Finding the biaxial strain in the (10-10) plane that gives NbMo2N3 (P-6m2) its wanted strain normal to the plane

This search asks at which biaxial strain in the (10-10) plane NbMo2N3 (P-6m2) reaches a strain normal to the plane of -0.820 %, within 0.090 %. VASP with r2SCAN supplies the values. The available runs use -1, -0.5, +0.5 and +1 %, and nothing lies in between.

A first run at -0.5 % returns 0.442 %.

The current result is too high. Since a crystal that is stretched in a plane usually gets thinner across it, the next run moves to +1 %, which gives -0.816 %. The search ends after two runs, at +1 %, where the value of -0.816 % meets the target of -0.820 %.